At which strain along [100] under uniaxial stress does the uniaxial stress of AlIn5As6 (Cm) come to 2.44 GPa, within 0.20 GPa? The question is addressed by calculations with PET-OMat-S, carried out in UPET. Runs can be carried out at -3, -1.5, +1.5 and +3 %, and at no other settings.

At −3 %, the initial calculation yields −2.35 GPa. As the result is too low and more stretching needs more tensile stress, the search moves to −1.5 %. That run gives −1.13 GPa. A linear estimate based on the last two results gives about +2.9 %. At +3 %, the nearest available setting, the value is 2.31 GPa. This lies within the tolerance, and the search ends.